Determination of the strain along [0001] under uniaxial stress at which MgB2 (P6/mmm) attains a specified uniaxial stress

At which strain along [0001] under uniaxial stress does the uniaxial stress of MgB2 (P6/mmm) come to 2.365 GPa, to within 0.300 GPa? This is answered here by CHGNet 0.3.0 calculations using the chgnet package. Only the settings -1.6, -0.8, +0.8 and +1.6 % can be used for runs.

The first run, at +1.6 %, gives 4.013 GPa. So far the value is too high. It is known that more stretching needs more tensile stress, and the search is therefore moved to -0.8 %, where -1.215 GPa results.

From a straight line through the two latest points, the target is expected at about +0.84 %. A run at +0.8 %, the nearest possible setting, gives 2.190 GPa. With this result inside the tolerance, the search is complete after three runs.

The following table lists every run mentioned in the preceding text, in the sequence in which the runs were made.

```
strain (%)	uniaxial stress (GPa)
1.6	4.013
-0.8	-1.215
0.8	2.190
```